**Biaxial strain in the (001) plane as a means of setting the minimum direct gap of Li5PS4Cl2 (Amm2)**

At which biaxial strain in the (001) plane does the minimum direct gap of Li5PS4Cl2 (Amm2) reach 4.86 eV, within 0.01 eV? Calculations with GLLB-SC in GPAW are used to answer this. For the structures themselves, a prior relaxation with r2SCAN was used. Calculations are available at -1, -0.5, 0, +0.5 and +1 % and at no other settings.

The first run, at +0.5 %, gives 4.83 eV. The value falls short of the target, but one run alone does not reveal which way the setting should change. A second run at +1 % gives 4.86 eV. The run at +1 % gives 4.86 eV, which meets the target. In all, two runs were needed.